Our question concerns AlIn3N4 (Pm): for which strain along [010] under uniaxial stress is its volume per atom equal to 14.411 Å³, within a tolerance of 0.008 Å³? We answer it by calculation, using VASP with PBE. The calculations can be carried out only at the following settings: -2.25, -1.5, -0.75 and 0 %.

To begin with, we try 0 %, and the result is 14.562 Å³. The current value is too high. From physics we expect the following: stretching a crystal usually gives it more volume. Following this, we continue with -1.5 % and obtain 14.464 Å³. If we draw a straight line through the last two runs, it meets the target at roughly -2.31 %. We therefore take the nearest available setting, -2.25 %, and obtain 14.411 Å³. With this result the target is met within the tolerance. In total the search required three runs.

All of the calculations described above are gathered below, listed in the order in which they were made.

\begin{tabular}{lr}
\hline
strain (\%) & volume per atom (Å³) \\
\hline
0 & 14.562 \\
-1.5 & 14.464 \\
-2.25 & 14.411 \\
\hline
\end{tabular}